The minimum direct gap of HfTiO4 (I-4m2) and the pressure that delivers it

Calculations with revPBE, run in SIESTA, are used to find the pressure that brings the minimum direct gap of HfTiO4 (I-4m2) to 2.515 eV, allowing 0.007 eV either way. The calculations can only be run at a fixed set of settings, however: 0, 3, 6 and 12 GPa.

The opening run is made at 0 GPa and returns 2.437 eV.

The search began at an extreme setting, and the result came out too low. That leaves settings on one side only. Trying 6 GPa next gives 2.513 eV.

This falls within the tolerance of the target, and the search ends after two runs.